# The shear modulus of crystals that contain tellurium: a search for a wanted value

Here we search 10 crystals that contain tellurium for a shear modulus of 14.01 GPa, allowing 0.80 GPa. The calculations use vdW-DF-C09 in SIESTA and treat one candidate at a time. Earlier calculations provide the formation energy of every candidate, which we collect here.

```
candidate,formation energy (eV/atom)
Zn2TeSe (P3m1),-0.402
Li2SiTe3 (Imm2),-0.472
In2Te5 (I4/m),-0.194
BaCd2TeC (P3m1),-0.014
NiPdTe4 (P2/m),-0.183
Al2TeSe (R3m),-0.513
In3AgSb2Te2 (P-4m2),-0.086
GaInTe5 (I-4),-0.201
Cs2HgTe (Heusler),-0.906
Ge3Te2Se (P3m1),-0.185
```

The choice is guided by what earlier results show for crystals that contain tellurium. Within this group, a higher formation energy mostly comes with a higher shear modulus. The first candidate is Zn2TeSe, and its shear modulus comes out as 22.97 GPa. Since the value is too high, the next candidate should have a lower formation energy. We take Al2TeSe, with -0.513 eV/atom, which gives 14.73 GPa. Al2TeSe meets the target with 14.73 GPa, against 14.01 GPa, after two runs.